Using vdW-DF-cx in SIESTA, we calculate the band gap of 12 crystals of space group P-4m2 that contain tin one at a time until we find one at 0.255 eV, within 0.040 eV. For each candidate, the mean nearest-neighbour distance is known from previous calculations, as listed below.

```
candidate,mean nearest-neighbour distance (Å)
ZrSnO4,2.0717
NbGe2Sn,2.5806
Ge2SnPb,2.7121
GeSnPb2,2.8293
VGe2Sn,2.5159
HfSnC2,2.1798
Si7Sn,2.4129
SiGe2Sn,2.5134
Si3Sn,2.4563
Si2GeSn,2.4955
HfSn3O8,2.0699
SiSnC2,1.9996
```

Among crystals of space group P-4m2 that contain tin, a larger mean nearest-neighbour distance has mostly gone together with a smaller band gap in earlier results. That trend helps decide which candidate to try next. We started with VGe2Sn, which gives 0.000 eV. That is too low, so the next candidate should have a smaller mean nearest-neighbour distance. We chose Si7Sn, whose mean nearest-neighbour distance is 2.4129 Å, and it gives 0.278 eV. The result lies close enough to 0.255 eV, which makes this crystal the one we wanted. The search ended after two runs.